This experiment searches 9 crystals of space group R3m for a density of states near the Fermi level of 0.231 states/eV per atom, allowing 0.010 states/eV per atom either way. Each candidate is calculated separately with PBEsol, using Quantum ESPRESSO.

The following values of volume per atom come from earlier calculations on the candidates.

```
candidate   volume per atom (Å³)
TaVWC2                     11.25
HfTi2Nb2N5                 10.21
Al2CuAg2                   15.29
TiMoN2                     11.74
InAuTe2                    32.90
Ga3In2Sb5                  30.87
Cd2BiCl                    34.04
HfTa2MoC4                  11.01
Mo3N2                      10.96
```

The choice of candidates is guided by a trend seen in earlier results for crystals of space group R3m: where the volume per atom is larger, the density of states near the Fermi level is mostly lower.

Starting with Mo3N2, the calculated density of states near the Fermi level is 0.514 states/eV per atom.

The result lies above the target, which points to a larger volume per atom. The next candidate is Ga3In2Sb5, with 30.87 Å³, and it gives 0.036 states/eV per atom.

The value is too low. We move to a smaller volume per atom and take Al2CuAg2 (15.29 Å³), which gives 0.234 states/eV per atom.

The deviation is within the tolerance. The crystal sought has therefore been found after three runs.